We want the share of P replaced by C at which TaNbP2 (Pmm2) has a lattice parameter c of 5.7548 Å, to within 0.0060 Å. The runs use PET-OMat-S in UPET. The available settings are 0, 12.5, 62.5, 87.5 and 100 %. There are no runs at any other setting.

First run, at 62.5 %: 5.5080 Å.
Too low, and one run alone gives no direction. At 12.5 % the result is 5.7436 Å.
The last step helped but fell short, so 0 % next. It gives 5.7734 Å.
The results for 0 % and 12.5 %, two neighbouring settings, lie on either side of 5.7548 Å. Neither is within the tolerance. Closest is 12.5 %, at 5.7436 Å. Joining the two results with a straight line, the target is reached at about 8 %.